This section describes a search among 16 films that contain scandium for a band gap of 0.4 eV (tolerance 0.1 eV). Candidates were calculated sequentially with PBEsol in VASP.

The following table lists, for each candidate, the mean nearest-neighbour distance established in earlier calculations.

```
candidate	crystal structure	film	mean nearest-neighbour distance (Å)
ScAlO3(11-20)	R3m	9.6 Å	1.87
ScHfSi(10-10)	P6_3/mmc	4.0 Å	2.75
ScGaHgO4(11-20)	R3m	6.7 Å	1.97
ScInN2(11-20)	R-3m	6.5 Å	2.12
Sc2TaNbGa4(110)	–	8 Å, Ta at the surface	2.80
Sc4InN5(100)	C2/m	13.8 Å	2.12
ScAlN2(001)	I4_1/amd	4.2 Å	2.05
ScNbC2(11-20)	R-3m	7.9 Å	2.15
ScCuS2(11-20)	P3m1	7.4 Å	2.28
YSc3In2N6(100)	C2/m	14.6 Å	2.20
YSc4N5(100)	C2/m	18.6 Å	2.16
Sc3In2N5(010)	Immm	6.8 Å	2.22
ScTaAlGa(110)	Pmm2	9.4 Å	2.73
Sc3Al2N5(010)	Immm	8.8 Å	2.10
ScOF(010)	P2_1/c	5.1 Å	1.95
ScGaInN3(001)	–	10 Å, Ga at the surface	2.10
```

Previous results for films that contain scandium show a general tendency for the band gap to be smaller when the mean nearest-neighbour distance is larger, and candidates were chosen with this in mind.

The first candidate is Sc3Al2N5(010), for which the band gap comes out at 0.7 eV.

The value lies above the target. The next candidate, YSc4N5(100), has a larger mean nearest-neighbour distance of 2.16 Å and yields 0.2 eV.

The last two results, connected by a straight line, point to a mean nearest-neighbour distance of around 2.14 Å. Of those remaining, ScNbC2(11-20) lies nearest at 2.15 Å and yields 0.0 eV.

The calculation for ScNbC2(11-20) runs counter to the rule of thumb, indicating that factors other than the mean nearest-neighbour distance also play a role. Since the result is too low, a candidate with a smaller mean nearest-neighbour distance was selected, namely ScInN2(11-20) (2.12 Å), which gives 0.4 eV.

This crystal is therefore the one sought, and the search ends here.